## Finding the biaxial strain in the (11-20) plane that gives a target minimum direct gap for MgZnO2 (P3m1)

Target: minimum direct gap of MgZnO2 (P3m1) equal to 3.506 eV within 0.010 eV, varying biaxial strain in the (11-20) plane. Method HSE06@PBE, code GPAW. Structures were not relaxed at this level but taken from a PBEsol relaxation. The setting can only take the values 0, +1, +2 and +3 %.

First run, at 0 %: 3.584 eV. Too high at the extreme setting means the remaining settings are all on one side. The next run uses +1 % and returns 3.504 eV. The target was 3.506 eV, and this result is within the tolerance, which ends the search.